## A crystal with the wanted band gap among crystals of two elements

To find a band gap of 1.30 eV within 0.20 eV among 12 crystals of two elements, we calculated the candidates one at a time with r2SCAN-L in VASP. Before these calculations, all structures had been relaxed with HSE06+D3.

The table below gives the known mean atomic mass of each candidate.

```
candidate  structure  mean atomic mass (u)
SiS2       CdI2 type                    31
AsCl3            R-3                    45
CO2             Cmce                    15
CO2             Pbcn                    15
GeS2          P2_1/c                    46
CS2             Cmce                    25
CO2         P4_2/mnm                    15
GeSe2         P2_1/c                    77
CO2             Pa-3                    15
HgO             Pnma                   108
HgO             C2/c                   108
CF4             C2/c                    18
```

Since earlier results for crystals of two elements show a higher mean atomic mass mostly going with a smaller band gap, the search follows that pattern when choosing candidates. The search begins with CO2 (P4_2/mnm), at 6.80 eV. That is too high, so next comes a crystal with a higher mean atomic mass: GeSe2, at 77 u. It gives 1.71 eV. Since that is too high, we pick HgO (Pnma), whose mean atomic mass is higher at 108 u. Its result is 1.43 eV. So this is the crystal we were looking for.